A target minimum direct gap among crystals of two elements

The question here is which of 9 crystals of two elements has a minimum direct gap of 1.527 eV, within 0.200 eV. The minimum direct gap is calculated for one candidate at a time with G0W0@r2SCAN in VASP 6.6.1. Relaxed structures were taken from a prior step with r2SCAN. The following table gives the known mean atomic mass of every candidate.

| candidate | mean atomic mass (u) |
|---|---|
| HfO2 (P2_1/c) | 70 |
| InP (P4_2/mnm) | 73 |
| MgO (rock salt) | 20 |
| GaN (rock salt) | 42 |
| AlSe (Pnnm) | 53 |
| In2O3 (C2/m) | 56 |
| NaN3 (C2/m) | 16 |
| GeO2 (P3_121) | 35 |
| HfO2 (Pnma) | 70 |

Among crystals of two elements, a higher mean atomic mass has mostly gone with a smaller minimum direct gap in earlier results, and the choice of candidates follows this. Starting with NaN3, the calculation gives 8.306 eV. Since the value is too high, a crystal with a higher mean atomic mass is chosen next. This is InP, with 73 u, and it gives 1.491 eV. Since the result is close enough to the target of 1.527 eV, this is the crystal sought, found after two runs.